The task is to find, among 8 crystals of four elements, a crystal with a maximum zone-centre phonon frequency without LO shift of 250.6 cm⁻¹, within 10.0 cm⁻¹. We calculate the maximum zone-centre phonon frequency without LO shift for one candidate after another, with PET-OMAD-S in UPET.

For reference, we list the bulk modulus of each candidate. These values come from earlier calculations.

| candidate | bulk modulus (GPa) |
|---|---|
| ScTaAl2As2 (F222) | 116 |
| Cu2GeSnP4 (I-4) | 84 |
| Sr6TeCN2 (P4/mmm) | 45 |
| ScAgTeS (Pmm2) | 53 |
| Sc3Al3Ga2P8 (Cmm2) | 75 |
| Hf4Mo2CN5 (P-3m1) | 272 |
| AlGa3P3N (R3m) | 96 |
| SrMg2InGe (I4mm) | 41 |

Among crystals of four elements, a higher bulk modulus has mostly gone together with a higher maximum zone-centre phonon frequency without LO shift in earlier results. This helps us decide which candidate to try next. The first candidate is Cu2GeSnP4, and its maximum zone-centre phonon frequency without LO shift comes out as 349.3 cm⁻¹. This is too high, so we turn to a crystal with a lower bulk modulus: SrMg2InGe, whose bulk modulus is 41 GPa. It gives 248.6 cm⁻¹. The result lies within the tolerance, which makes this the crystal sought. No further candidates need to be checked.